### Search among crystals of three elements for a specified band gap

Using VASP 6.6.1 with HSE06, the band gap is calculated for candidates from 8 crystals of three elements, one at a time, until one reaches 2.0 eV within 0.1 eV. Each structure had already been relaxed with LDA, and these calculations were performed on the resulting geometries.

Each candidate's mean atomic mass is known beforehand and is given in the table below.

| candidate | mean atomic mass (u) |
|---|---|
| TiSnO4 (Cmmm) | 38.43 |
| BaZrO3 (cubic perovskite) | 55.31 |
| InAlN2 (I-42d) | 42.45 |
| Hf3TiO8 (Pmmm) | 59.28 |
| In2CO (P-6m2) | 64.41 |
| Si3Ge3N8 (Pm) | 29.59 |
| Ga4AsP3 (Pmm2) | 55.84 |
| Ga3As2P (I-4m2) | 65.00 |

Previous results show a tendency, within crystals of three elements, for a higher mean atomic mass to go with a smaller band gap. This informs the order in which candidates are examined. Starting with BaZrO3 gives a band gap of 4.8 eV. This is too high, so a crystal with a higher mean atomic mass comes next: Ga3As2P, whose mean atomic mass is 65.00 u. It gives 2.0 eV. The result is within tolerance of the target, which identifies this as the crystal sought.